**Searching crystals of space group C2/m for a crystal of given longitudinal speed of sound**

Out of 11 crystals of space group C2/m, which has a longitudinal speed of sound of 5.239 km/s, within 0.100 km/s? I computed candidates one after another with PBEsol in VASP.

Here are the candidates with their volume per atom, taken from earlier calculations:

```
candidate,volume per atom (Å³)
Lu2Si2O7,12.31
NbSb2,22.16
Na2AlGaO4,9.92
Zn3CdF8,12.48
NbMoSi4,13.87
Sc2Ga2InN5,10.82
Al5Cu,15.25
NbAs2,17.72
ScAlCu2O4,11.29
Mg5ZnSe6,19.93
NbP2,15.60
```

Earlier results for crystals of space group C2/m show that a larger volume per atom mostly goes with a lower longitudinal speed of sound, which guides the choice here.

The first candidate is Al5Cu, with a longitudinal speed of sound of 6.279 km/s.

Too high. A larger volume per atom should help, so Mg5ZnSe6 (19.93 Å³) comes next and yields 5.207 km/s.

That is the one, so no further candidates need to be checked.